Which of 9 crystals that contain tungsten has a density of states near the Fermi level of 0.343 states/eV per atom, within 0.010 states/eV per atom? Candidates are calculated one after another with LDA (VWN) in FLEUR. The crystal structures were relaxed with r2SCAN before these calculations. Each candidate is listed below together with its known mean atomic mass.

```
candidate	structure	mean atomic mass (u)
RuWO4	Cmmm	58
TaW2Mo	Pmmm	161
TaW	Fd-3m	182
Hf2NbWC4	C2/m	85
TiWCN	R3m	64
TaAgW3	Cm	168
Ta3AgPtW3	Pmmm	175
VWN2	Pmm2	66
Ta4W5	P-3m1	183
```

The choice is guided by a trend seen in earlier results for crystals that contain tungsten: the mean atomic mass and the density of states near the Fermi level mostly rise together. TaAgW3 is calculated first, giving 0.642 states/eV per atom. Since the value is too high, TiWCN is calculated next for its lower mean atomic mass of 64 u. The result is 0.343 states/eV per atom. With two runs made in total, this crystal is identified as the one sought.